Using SevenNet-0 in SevenNet, we vary the biaxial strain in the (0001) plane for TiMn2 (P6_3/mmc) until its volume per atom comes to 12.857 Å³, within 0.020 Å³. Keep in mind that runs can be done only at -2, -1, 0, +1 and +2 %.

Our first run is at 0 %. It yields 12.678 Å³. The value so far is too low. Since stretching a crystal usually gives it more volume, the next run uses +2 %, which gives 12.863 Å³. The result lies within the tolerance, and the search is done after two runs.